**Finding a match for a given band gap in crystals that contain gallium**

There are 10 crystals that contain gallium. We need one with a band gap of 1.517 eV within 0.030 eV. Each candidate is run separately with optB86b-vdW in VASP. Geometry relaxation was done with a different method, PBE+D3(BJ), before these calculations. Candidates and their known mean atomic mass:

| candidate | structure | mean atomic mass (u) |
|---|---|---|
| Ga4In4Se5S3 | P3m1 | 76.83 |
| Ga4Cu4Se5S3 | P3m1 | 64.01 |
| Ga2TeSe | P-3m1 | 86.50 |
| Ga4Au4Se5S3 | P3m1 | 97.36 |
| GaInTeSe | Cm | 97.78 |
| GaTe | P6_3/mmc | 98.66 |
| Ga3InSe4 | P3m1 | 79.98 |
| GaS | P6_3/mmc | 50.89 |
| Ga3InSe3S | P3m1 | 74.12 |
| Ga4Se3S | P3m1 | 68.48 |

Earlier results on crystals that contain gallium are used here. In that group, the band gap is mostly smaller where the mean atomic mass is higher. The first run is on Ga3InSe4. It gives 0.481 eV. Below target. Next candidate: GaS, whose mean atomic mass is lower at 50.89 u. Result: 1.525 eV. That matches the target of 1.517 eV. This is the crystal sought.